**Finding a crystal with a chosen formation energy among crystals that contain gallium**

Using PBEsol calculations in VASP 6.6.1, one crystal at a time, we look among 11 crystals that contain gallium for a formation energy of −0.2714 eV/atom, within 0.0500 eV/atom.

The volume per atom of every candidate is already known from earlier calculations, and the values are collected in the following table.

| candidate | structure | volume per atom (Å³) |
|---|---|---|
| Sc2AlGaN4 | R3m | 10.0 |
| GaHg2 | P-62m | 21.9 |
| Ga3Sb2P | P3m1 | 25.7 |
| Al3Ga3AsN5 | Cm | 12.6 |
| Sc3GaN4 | C2/m | 10.8 |
| Sc3Ga2InN6 | C2/m | 10.9 |
| Mn3GaCo3Ge | P4mm | 11.4 |
| Al4GaInN6 | P1 | 11.3 |
| Ga4InAs5 | I-4 | 23.7 |
| Li2GaAu | F-43m | 14.5 |
| Al8Ga2Sb5AsP4 | C2 | 24.8 |

Earlier results give a useful hint here. For crystals that contain gallium, a larger volume per atom mostly goes together with a higher formation energy, so we can use the volume per atom of each candidate to guide the choice.

The first candidate is Sc2AlGaN4, and its formation energy comes out as −1.3837 eV/atom. That falls short, so we pick a candidate with a larger volume per atom, namely Ga4InAs5 (23.7 Å³), which yields −0.2857 eV/atom. With this result the search ends, since the crystal matches the target of −0.2714 eV/atom.